We want the biaxial strain in the (001) plane at which the minimum direct gap of AlGaIn2As3P (Cm) comes to 0.27 eV, give or take 0.01 eV, and we are finding it with PBEsol in VASP. Runs are only possible at -1.2, 0, +1.2 and +2.4 %.

Starting from 0 %, we get 0.45 eV. Since the value is too high and one run can't show the direction, we checked +2.4 % as well, which gives 0.28 eV. That result falls inside the tolerance, which completes the search.